We want the biaxial strain in the (001) plane at which In7Sb3As3P (Imm2) has a mean nearest-neighbour distance of 2.6506 Å, to within 0.0010 Å. To find it we run PET-OMAD-S in UPET at several settings. Runs are possible only at -3, -2, -1 and 0 %.

We start at 0 % and get 2.6734 Å. The value so far is too high. Since stretching a crystal usually moves its atoms apart, the next setting to try is −1 %, which gives 2.6657 Å.

Drawing a straight line through the last two points puts the target near −3.0 %. So we go to −3 %, which gives 2.6512 Å. This is within the tolerance, and the search is complete after three runs.

To keep the record complete, every run described above appears in the table below, earliest first.

| strain (%) | mean nearest-neighbour distance (Å) |
|---|---|
| 0 | 2.6734 |
| −1 | 2.6657 |
| −3 | 2.6512 |